This search concerns Li2ZnAg4Pb (R-3m): which biaxial strain in the (0001) plane brings its volume per atom to 17.43 Å³, within 0.02 Å³? Each run is a calculation with PBE in GPAW. The runs are restricted to the settings -3.6, -2.4, -1.2 and 0 %. Intermediate values cannot be computed.

A first run is made at 0 %. It gives 17.97 Å³. It is known that stretching a crystal usually gives it more volume. With the current value too high, this points to −2.4 % as the next setting, which gives 17.50 Å³.

The last step went the right way but not far enough, so the next run is at −3.6 %. It gives 17.44 Å³. The result lies within the tolerance of the target value, so the search is complete after three runs.